I wanted to find the biaxial strain in the (100) plane at which InAlN2 (Cm) had a density of 5.41 g/cm³, to within 0.01 g/cm³, and ran PET-OMAD-S calculations in UPET 0.3.1 to find it. I was limited to runs at -1.2, 0, +1.2 and +2.4 %, so no intermediate settings were tried.

I started at 0 %, which gave 5.50 g/cm³.

Since stretching a crystal usually lowers its density and the current value was too high, the next run went to +1.2 %. That run gave 5.41 g/cm³. So the answer was +1.2 %, where the value came out at 5.41 g/cm³. In total the search needed two runs.